Looking through crystals of three elements for a set volume per atom

Here are 12 crystals of three elements. We want one whose volume per atom comes to 16.302 Å³, within 0.700 Å³. Candidates are calculated one after another with r2SCAN in the unnamed code. The following table lists the known mean atomic mass of each candidate:

\begin{tabular}{lr}
\hline
candidate & mean atomic mass (u) \\
\hline
GaB4As5 (Cm) & 48.8 \\
HgPb2Cl6 (I4/mmm) & 92.0 \\
Mg3SeS2 (Imm2) & 36.0 \\
CuAg3O2 (R-3m) & 69.9 \\
CaPb2Cl6 (I4/mmm) & 74.1 \\
HfSi3O8 (Immm) & 32.6 \\
LiSbS2 (P2\_1/m) & 48.2 \\
Ni3PdSi4 (Pm) & 49.4 \\
Sc2AlN3 (R3) & 26.5 \\
ZrHfC2 (R-3m) & 73.4 \\
Mg2AgAu (Heusler) & 88.4 \\
NbVN2 (Cm) & 43.0 \\
\hline
\end{tabular}

Among crystals of three elements, a higher mean atomic mass usually goes with a larger volume per atom. The search uses this as a guide.

We start with NbVN2. The calculation gives 9.747 Å³. That is too low, so the next candidate should have a higher mean atomic mass. The choice is CuAg3O2, whose mean atomic mass is 69.9 u. It gives 16.560 Å³. This crystal matches 16.302 Å³ closely enough. The search is over.